## GeSnN2 (Ima2): adjusting biaxial strain in the (001) plane to reach a set minimum direct gap

We looked for the biaxial strain in the (001) plane at which GeSnN2 (Ima2) has a minimum direct gap of 1.658 eV, to within 0.005 eV, using r2SCAN in VASP. Runs were only possible at -2.25, -1.5, -0.75 and 0 %.

The first run, at −0.75 %, gave 1.758 eV. The value was above the target. Since the direction was not yet known, we tried −1.5 % next and got 1.706 eV. A straight line through the last two runs reached the target at about −2.19 %. The nearest available setting was −2.25 %, which gave 1.661 eV. This was close enough to 1.658 eV, which ended the search after three runs.